The objective was a volume per atom of 13.92 Å³ (tolerance 0.03 Å³) for Sr2ZrNbO6 (P4/mmm), adjusted through the pressure. Runs were done in SevenNet 0.13.0 with SevenNet-0. The calculations could be set up at 0, 2, 4 and 8 GPa and at no other settings.

The starting point was 0 GPa. The result was 14.26 Å³. The last result was too high. The next setting, 2 GPa, was chosen on the side indicated by the fact that pressure lowers the volume per atom. It gave 14.08 Å³. A straight line through the last two runs reached the target at about 3.8 GPa. The nearest available setting was 4 GPa, which gave 13.92 Å³. That value lay within the tolerance, and the search was closed.